## Volume per atom of Ge2As2Te5 (P-3m1) as a function of biaxial strain in the (0001) plane

This search looks for the biaxial strain in the (0001) plane that gives Ge2As2Te5 (P-3m1) a volume per atom of 27.15 Å³, with a tolerance of 0.05 Å³. All runs use rev-vdW-DF2 in VASP. Runs are available only at -2, -1, 0, +1 and +2 %.

At 0 %, the first result is 27.63 Å³. It is known that stretching a crystal usually gives it more volume. The value so far being too high, -2 % was chosen next and gave 27.14 Å³.

This is within the tolerance. The search ends after two runs. Exactly 27.15 Å³ would follow at about -1.96 %, by interpolation between the runs.